The task is to find the biaxial strain in the (001) plane at which TiNbCo6 (P4/mmm) has a mean nearest-neighbour distance of 2.490 Å, within 0.001 Å. Each trial is an r2SCAN calculation in VASP 6.6.1. We are restricted to the settings -1.5, -0.75, 0, +0.75 and +1.5 %, since runs are possible at these and at no others.

A first calculation at 0 % yields 2.512 Å. Our value is too high at this stage. Since stretching a crystal usually moves its atoms apart, the next setting to try is −1.5 %, and it gives 2.489 Å. So −1.5 % is the answer, since it gives 2.489 Å. This took two runs.